Finding the thickness of a film with (100) faces that gives YSc4N5 (C2/m) a target mean nearest-neighbour distance

Runs with MACE-MPA-0 in MACE are to find the thickness of a film with (100) faces at which the mean nearest-neighbour distance of YSc4N5 (C2/m) is 2.1798 Å, within 0.0070 Å. Choice of setting is restricted to 4.7, 9.4, 14.1 and 18.8 Å.

First run at 14.1 Å: 2.1600 Å. The value is below target. One run does not show which way to go, so 9.4 Å is tried next, giving 2.1170 Å. The step went the wrong way, so next is 18.8 Å on the other side: 2.1805 Å. The target of 2.1798 Å is met within tolerance, so the search stops here.